We want the biaxial strain in the (0001) plane at which W4Se5S3 (P3m1) has a strain normal to the plane of -0.8 %. A deviation of up to 0.1 % is acceptable. The calculations use PBE+D3(BJ) in GPAW 26.7.0. The allowed settings are -2, -1, +1 and +2 %, and no others.

A first calculation at -1 % yields 0.4 %.
Physics helps here: a crystal that is stretched in a plane usually gets thinner across it. The current value is too high. So we move to +2 %. Its result is -0.7 %.
This is within the tolerance. The search ends here.